At which shear strain between [0001] and [1-100] does the band gap of Ga6AsP5 (P3m1) reach 0.925 eV, within 0.006 eV? This section answers the question with PBEsol calculations in the unnamed code. Keep in mind that the settings are fixed in advance. Only 0, +2.25, +4.5 and +6.75 % can be used.

At 0 %, the first run gives a value of 0.969 eV. The first run used a setting at one end of the range, and its value came out too high. Only settings on one side remain, so the next run uses +4.5 %. It gives 0.925 eV. Since this is close enough to 0.925 eV, the search is complete.